# Search among films with (110) faces that contain oxygen for a given work function

I want to find which of the 14 films with (110) faces that contain oxygen reaches a work function of 4.5 eV, within 0.1 eV. To answer this I calculate one candidate at a time with PBEsol in the unnamed plane-wave code. The table below lists the mean nearest-neighbour distance of each candidate from earlier calculations.

| candidate | crystal structure | film | mean nearest-neighbour distance (Å) |
|---|---|---|---|
| Ti8Cr4C3O3(110) | – | 7 Å, Cr at the surface | 2.0256 |
| Zn2CuPbO4(110) | – | 8 Å, Pb at the surface | 1.9033 |
| NiAsO4(110) | I4_1md | 13.2 Å | 1.8190 |
| Ti9S4O14(110) | – | 12 Å, S at the surface | 1.9442 |
| ZrTi2N2O(110) | I4mm | 10.9 Å | 2.0908 |
| Mg5Ni2O7(110) | – | 10 Å, Ni at the surface | 2.0350 |
| Mg3CoO4(110) | – | 12 Å, Co at the surface | 2.0556 |
| Eu3Y2O5(110) | – | 9 Å, Y at the surface | 2.3470 |
| NiMoO4(110) | Cmcm | 9.4 Å | 1.7770 |
| NiCuO4(110) | Imma | 4.0 Å | 1.8003 |
| RuO2(110) | Pa-3 | 6.8 Å | 1.8860 |
| Ti3SeO5(110) | – | 10 Å, Se at the surface | 1.9798 |
| LaBiTe2O(110) | P4/nmm | 6.4 Å | 2.6777 |
| Ti8Mn4C3O3(110) | – | 7 Å, Mn at the surface | 2.0163 |

Earlier results for films with (110) faces that contain oxygen show that those with a larger mean nearest-neighbour distance mostly have a smaller work function. This relation guides the choice among the candidates.

Starting with ZrTi2N2O(110), I obtain a work function of 2.5 eV. That is too low, so the next candidate should have a smaller mean nearest-neighbour distance. I chose NiMoO4(110), whose mean nearest-neighbour distance is 1.7770 Å. It gives 4.5 eV. This crystal meets the criterion, so I stopped after two runs.